Search over biaxial strain in the (001) plane for a specified volume per atom of NiSi (Pmmn)

We require the biaxial strain in the (001) plane that brings the volume per atom of NiSi (Pmmn) to 12.27 Å³ (tolerance 0.04 Å³). Runs were made with SIESTA 5.4.2 at the PW91 level. For this study, calculations are possible at 0, +1.2, +2.4 and +3.6 % and at no other setting.

At 0 % the result is 11.71 Å³. With the current result too low, the search moves to +1.2 %, because stretching a crystal usually gives it more volume. The new value is 11.91 Å³. The last two runs, joined by a straight line, point to about +3.4 %. The run at +3.6 %, the nearest available, gives 12.36 Å³. With the target bracketed by +1.2 % and +3.6 %, the next run was made at +2.4 %: 12.14 Å³. No setting meets the tolerance. The target of 12.27 Å³ lies between the results for +2.4 % and +3.6 %, which are neighbouring settings, but neither is close enough. The nearer is +3.6 %, at 12.36 Å³. A straight line between the two results reaches the target at about +3.1 %.